### Tuning the mean nearest-neighbour distance of YCu4Au (F-43m) by varying the biaxial strain in the (001) plane

This section finds the biaxial strain in the (001) plane that gives YCu4Au (F-43m) a mean nearest-neighbour distance of 2.646 Å, within 0.002 Å. All runs used PBE as implemented in VASP. Only 0, +1.5, +3 and +4.5 % are available as settings for the runs.

The first run, at +3 %, gives 2.634 Å. The value is too low, and one run does not show which way to go. A run at 0 % gives 2.661 Å. The linear estimate is +1.7 %. The nearest setting we can use is +1.5 %. It gives 2.645 Å. This is within the tolerance, and the search ends.